**Finding the share of Te replaced by S that gives Hg4Te3Se (Pmm2) a chosen maximum zone-centre vibration frequency**

Here we look for the share of Te replaced by S at which the maximum zone-centre vibration frequency of Hg4Te3Se (Pmm2) equals 261 cm⁻¹, within 3 cm⁻¹, based on PBEsol calculations in VASP. Runs are available only at the following settings: 0, 33.3, 66.7 and 100 %.

At 66.7 %, the starting point, the result is 256 cm⁻¹. Too low so far. To find out which way to move, a second run is done at 0 %, with a result of 157 cm⁻¹.

The result got further from the target, so the next try is at 100 %, on the other side, with a result of 269 cm⁻¹. The search ends without a match. Settings 66.7 % and 100 % are neighbours, and the target of 261 cm⁻¹ falls between their results, yet both miss the tolerance. The nearer one is 66.7 %, which gives 256 cm⁻¹. Drawing a straight line between the two results puts 261 cm⁻¹ at roughly 80 %.

The table below lists all of these runs in the order in which they were made.

| share replaced (%) | max. vibration at Γ (cm⁻¹) |
|---|---|
| 66.7 | 256 |
| 0 | 157 |
| 100 | 269 |